**Search over biaxial strain in the (0001) plane for a target mean nearest-neighbour distance of Zn2In2O5 (P6_3/mmc)**

Runs with PBEsol in VASP were carried out on Zn2In2O5 (P6_3/mmc) to find the biaxial strain in the (0001) plane that gives a mean nearest-neighbour distance of 2.032 Å, within 0.001 Å. Calculations can be carried out only at the following settings: 0, +1, +2 and +3 %.

A first run was made at +3 %, giving 2.039 Å.

Because stretching a crystal usually moves its atoms apart, a value that is too high indicates on which side the next setting should lie. The run is therefore made with +1 %. It gives 2.023 Å.

A linear estimate from the last two runs places the target near +2.1 %. The closest available setting is +2 %, where 2.031 Å was obtained.

The tolerance is met, so the search is ended here.

The runs reported so far are collected in the following table, in the order in which they were made.

| strain (%) | mean nearest-neighbour distance (Å) |
|---|---|
| 3 | 2.039 |
| 1 | 2.023 |
| 2 | 2.031 |